**Ta3Mo3N4 (P4mm): the strain along [110] under uniaxial stress needed for a target volume per atom**

Calculations with PBE in VASP determine at which strain along [110] under uniaxial stress the volume per atom of Ta3Mo3N4 (P4mm) reaches 11.777 Å³, to within 0.005 Å³. No setting other than -0.5, 0, +0.5 and +1 % can be run.

The first run, at 0 %, gives 11.746 Å³. The value so far is too low. Since stretching a crystal usually gives it more volume, the next run uses +0.5 %, which gives 11.778 Å³. This matches the target within the tolerance. The search ends here, after two runs.